Finding the pressure that gives ZnCu2SnO4 (P-3m1) a chosen mean nearest-neighbour distance

This example asks at which pressure the mean nearest-neighbour distance of ZnCu2SnO4 (P-3m1) equals 1.8857 Å, to within 0.0010 Å. We answer it by calculations in LAMMPS with rigid-ion Morse. Calculations are available only at the following settings: 0, 2, 4 and 8 GPa.

The search begins at 0 GPa, where the result is 1.8941 Å.

The value so far is too high. Since pressure usually brings the atoms closer together, the next setting should lie on the side this indicates, so we try 2 GPa. It gives 1.8861 Å.

The result lies within the tolerance, so no further runs are needed.